I want the lattice parameter c of Zn2InCuSe4 (I-42m) to come to 11.440 Å, within 0.005 Å, and I search for the pressure that achieves this with PET-MAD-S 1.6+D3(BJ) calculations in UPET. You can choose among 0, 0.5, 1, 1.5 and 2 GPa, since these are the settings at which runs can be done.

Starting at 0 GPa, I obtain 11.467 Å. The value so far is too high. Since pressure usually shortens the lattice parameters, I know which side to search on, and I try 1 GPa next. It gives 11.412 Å. The linear estimate from the last two runs is about 0.49 GPa. I use 0.5 GPa, the nearest available setting, which gives 11.439 Å. This meets the target of 11.440 Å within the tolerance, and the search stops.